Which of 8 crystals that contain tellurium has a maximum zone-centre phonon frequency without LO shift of 240.6 cm⁻¹, within 7.0 cm⁻¹? The maximum zone-centre phonon frequency without LO shift is calculated with PBEsol in SIESTA, one candidate at a time. The table lists the mean nearest-neighbour distance for each candidate, taken from earlier calculations.

| candidate | structure | mean nearest-neighbour distance (Å) |
|---|---|---|
| Na2YTe2F | Cmmm | 2.7093 |
| Zn4TeSe3 | Pm-3m | 2.7150 |
| NaCuHgTe2 | P-4m2 | 2.8018 |
| CdSnTeSe | Pmm2 | 2.8447 |
| NbTeF2 | P4/mmm | 2.1937 |
| Cd2TeSe | P4/mmm | 2.9210 |
| NaNiTe2 | C2/c | 2.6772 |
| MnZnCd2Te4 | Cm | 2.7053 |

For crystals that contain tellurium, earlier results show that the maximum zone-centre phonon frequency without LO shift is mostly lower when the mean nearest-neighbour distance is larger, so the next candidate is chosen with that in mind.

First up is NbTeF2, with a result of 550.2 cm⁻¹.

Too high, so the search moves to a larger mean nearest-neighbour distance. MnZnCd2Te4, at 2.7053 Å, gives 197.4 cm⁻¹.

A straight line through the last two results puts the target at a mean nearest-neighbour distance of about 2.6427 Å. Of those left, NaNiTe2 comes nearest (2.6772 Å), and it gives 234.2 cm⁻¹.

It is therefore the crystal that was sought, and no further candidates need checking.